We want the pressure at which LiVSe2 (R-3m) has a density of states at the Fermi level of 1.33 states/eV per atom, within 0.01 states/eV per atom. The calculations for this are done with PBEsol in the unnamed code. The available settings are 0, 2, 4 and 6 GPa, and runs can only be done at these values.

For a start, we try 0 GPa, which gives 1.47 states/eV per atom. Here is what we know so far: the first run used the end of the range, and its value is too high. The remaining settings all lie on one side of it. Trying 2 GPa next, we get 1.39 states/eV per atom.

A linear estimate based on the last two runs points to about 3.5 GPa. At 4 GPa, the nearest available setting, the result is 1.33 states/eV per atom. This result is within the tolerance, and we are done after three runs.